# The pressure at which MgZnW2O8 (P2) reaches a target volume per atom

We ask at which pressure the volume per atom of MgZnW2O8 (P2) reaches 10.80 Å³ within 0.04 Å³, and answer this with PBE calculations in Quantum ESPRESSO 7.5. We compute this quantity only at 0, 4, 8 and 12 GPa.

A first calculation at 4 GPa gives 11.05 Å³. The value so far is too high. Since pressure lowers the volume per atom, the next run uses 12 GPa, which gives 10.55 Å³. A straight line through the last two runs reaches the target at about 8.0 GPa. The nearest available setting, 8 GPa, gives 10.79 Å³. This result lies within the tolerance, and the search ends.